### Finding the share of As replaced by P that gives AlAs (zinc blende) a chosen density

The question here is which share of As replaced by P brings the density of AlAs (zinc blende) to 3.7 g/cm³, with a tolerance of 0.1 g/cm³. The runs were done with r2SCAN in VASP 6.6.1. Keep in mind that runs can be done only at 0, 25, 50, 75 and 100 %.

The search begins with a run at 50 %, which gives 3.1 g/cm³.

This is too low, and one run does not tell us which way to go. A second run at 0 % gives 3.7 g/cm³. That is within the tolerance, which ends the search after two runs.